The pressure at which the lattice parameter a of Ta3Nb3C2N4 (Cm) reaches 12.133 Å, within 0.004 Å, was determined by calculations with r2SCAN in the unnamed plane-wave code. The answer has to be looked for among 0, 2.5, 5 and 7.5 GPa, since runs are possible at these settings only.

At 2.5 GPa, the first run gave 12.164 Å. It is known that pressure usually shortens the lattice parameters. With the current value too high, the search was therefore moved to 5 GPa, where 12.135 Å was found. With this result the target of 12.133 Å is reached within the tolerance, and the search was ended after two runs.